Calculations with PBE in Quantum ESPRESSO are used to identify which of 16 films with (11-20) faces reaches a density of states near the Fermi level of 0.92 states/eV per atom, within 0.05 states/eV per atom, by taking the candidates one at a time.

The table below lists, for each candidate, the mean nearest-neighbour distance obtained in earlier calculations.

| candidate | crystal structure | film | mean nearest-neighbour distance (Å) |
|---|---|---|---|
| TiVC2(11-20) | R-3m | 9.0 Å | 2.021 |
| HfWN2(11-20) | P-6m2 | 7.3 Å | 2.085 |
| NbSiC2(11-20) | P6_3mc | 6.4 Å | 1.892 |
| ZrHfC2(11-20) | R-3m | 8.3 Å | 2.255 |
| ZrHf(11-20) | WC type | 4.8 Å | 2.974 |
| ZrHf3N4(11-20) | R-3m | 4.8 Å | 2.197 |
| Nb3VC2N2(11-20) | P-6m2 | 3.6 Å | 1.997 |
| TiNbCN(11-20) | R3m | 4.6 Å | 2.089 |
| PdRh2(11-20) | – | 8 Å, Pd at the surface | 2.674 |
| AuPd(11-20) | R-3m | 7.2 Å | 2.778 |
| NbMo2N3(11-20) | – | 9 Å, Nb at the surface | 2.132 |
| Hf3N2(11-20) | R3m | 4.8 Å | 2.098 |
| MoSi3C4(11-20) | P3m1 | 4.7 Å | 1.839 |
| IrRu(11-20) | WC type | 8.2 Å | 2.591 |
| Nb2C(11-20) | CdI2 type | 6.3 Å | 2.111 |
| ZrTiCS(11-20) | R3m | 6.7 Å | 2.214 |

Since earlier results for films with (11-20) faces show that a larger mean nearest-neighbour distance mostly goes with a higher density of states near the Fermi level, the mean nearest-neighbour distance of each candidate serves as a guide in choosing which one to try.

The search begins with PdRh2(11-20), which yields 1.94 states/eV per atom. Since the value lies above the target, we turn to a crystal with a smaller mean nearest-neighbour distance, namely Nb3VC2N2(11-20) with 1.997 Å, and obtain 0.92 states/eV per atom. This crystal is therefore the one the search was looking for.